**Search over share of Ta replaced by V for a target lattice parameter b in Ta3NbO10 (Amm2)**

This search looks for the share of Ta replaced by V that brings the lattice parameter b of Ta3NbO10 (Amm2) to 7.12 Å within 0.01 Å. All runs use PBE in GPAW. Only the settings 0, 33.3, 66.7 and 100 % were available for the runs.

A first run is made at 66.7 % and gives 6.97 Å.

This is too low, and one run does not show which way to go, so a second run is made at 33.3 %. It gives 7.12 Å. With this value inside the tolerance, the search stops after two runs.